## The effective hole mass of crystals that contain rubidium and the choice of one crystal to match a target

The exercise asked which of 15 crystals that contain rubidium had an effective hole mass of 1.79 mₑ, within 0.10 mₑ. The effective hole mass was calculated with PBEsol in Quantum ESPRESSO, one candidate at a time. From earlier calculations, the minimum direct gap was available for all candidates, as shown here.

| candidate | structure | minimum direct gap (eV) |
|---|---|---|
| RbTe | Pbam | 0.954 |
| RbScSe2 | R-3m | 1.964 |
| Rb2MoO4 | spinel | 4.623 |
| RbAgBr2 | P-3m1 | 2.164 |
| Cs2RbInF6 | Fm-3m | 5.637 |
| RbNaLi2O2 | Pmn2_1 | 1.659 |
| RbCl | rock salt | 4.908 |
| Rb3BrO | Pm-3m | 0.402 |
| CsRbGe2Cl6 | P4/mmm | 0.528 |
| RbScTiO4 | I4mm | 2.327 |
| RbNaS | P4/nmm | 2.428 |
| RbBe2BO3F2 | R32 | 6.097 |
| Rb3Ca2Cl7 | I4/mmm | 5.086 |
| RbKH2 | P4/mmm | 3.238 |
| RbTaN2 | R-3m | 1.678 |

For crystals that contain rubidium, earlier results indicated that a larger minimum direct gap mostly went with a larger effective hole mass. We used this to choose among the candidates.

We began with RbKH2 and obtained 0.44 mₑ.

The value lay below the target, so the search moved to a larger minimum direct gap. For Cs2RbInF6, with 5.637 eV, the calculation gave 1.77 mₑ.

This crystal fell within the tolerance, so the search was complete after two runs.